The task is to find the share of Ca replaced by Sr at which CaF2 (fluorite) has a volume per atom of 15.2 Å³, within 0.1 Å³. The runs use PET-OMAD-S in UPET. Only the following settings are available: 0, 25, 50, 75 and 100 %.

A first calculation at 100 % yields 15.9 Å³. At the outermost setting the value was already too high. The remaining settings therefore all lie on one side, and 75 % comes next, giving 15.2 Å³. The search therefore ends here, after two runs, with a result close enough to 15.2 Å³.